Calculations with LAK in VASP 6.6.1 were used to find the biaxial strain in the (0001) plane that brings the band gap of Si11Sn (R3) to 0.73 eV within 0.01 eV. Prior to these calculations, the crystal structures were relaxed with LDA. Within this data set, the setting takes the values 0, +1.5, +3 and +4.5 % only.

The initial calculation at 0 % yields 0.90 eV.
A value that is too high at the very end of the range leaves only the settings on one side to be tried, and the search accordingly moved to +3 %, where the result was 0.87 eV.
The target has not yet been reached in this direction. A run further on, at +4.5 %, gives 0.73 eV.
The deviation from the target of 0.73 eV is within the tolerance, and the search ends after three runs.